Our goal: tune the biaxial strain in its plane until the band gap of ZrNCl (single layer) comes to 3.27 eV, to within 0.02 eV. Each run is an HSE06@PBE calculation done in GPAW. Before any of this, the structures had already been relaxed with PBEsol. Keep in mind that runs are possible only at -2.4, -1.2, 0, +1.2 and +2.4 %, and at no other setting.

The first run is at 0 %, and it gives 3.15 eV. That is too low, and from one run we can't tell which way to go. So we try −1.2 % as well, which gives 3.27 eV. That is within the tolerance, and the search stops after two runs.